**Cs4Au6S5 (P31m): setting the band gap by means of pressure**

The question addressed here is which pressure gives Cs4Au6S5 (P31m) a band gap of 3.12 eV, with a tolerance of 0.01 eV. The answer is obtained from HSE06@PBE calculations in GPAW. The crystal structures used in these calculations had previously been relaxed with r2SCAN. Runs can be carried out at 0, 0.5, 1 and 2 GPa only.

At 0 GPa, the starting point, the calculation returns 3.14 eV. With the first run placed at the limit of the range and its value above the target, the choice of direction is fixed. The workflow proceeds to 1 GPa, for which the result is 3.09 eV.

A linear estimate based on the last two results places the target near 0.40 GPa. The run is made at the closest available setting, 0.5 GPa, and yields 3.12 eV. This is sufficiently close to 3.12 eV, and the search concludes at this point.

All runs discussed in this section are collected in the following table, ordered as they were made.

| pressure (GPa) | band gap (eV) |
|---|---|
| 0 | 3.14 |
| 1 | 3.09 |
| 0.5 | 3.12 |